**The biaxial strain in the (10-10) plane required for a chosen density in MgZnSeS (R3m)**

Question: at which biaxial strain in the (10-10) plane does the density of MgZnSeS (R3m) reach 3.716 g/cm³, within 0.008 g/cm³? We answer it with calculations using PBEsol in GPAW 26.7.0. The available settings are -2, -1, 0, +1 and +2 %. There are no runs at any other setting.

The first calculation, at 0 %, yields 3.702 g/cm³.

The value so far is too low. Since stretching a crystal usually lowers its density, the next setting to try is -1 %, on the side that this points to. It gives 3.742 g/cm³.

The results for -1 % and 0 %, two neighbouring settings, lie on either side of 3.716 g/cm³. Neither is within the tolerance. Closest is 0 %, at 3.702 g/cm³. Joining the two results with a straight line, the target is reached at about -0.4 %.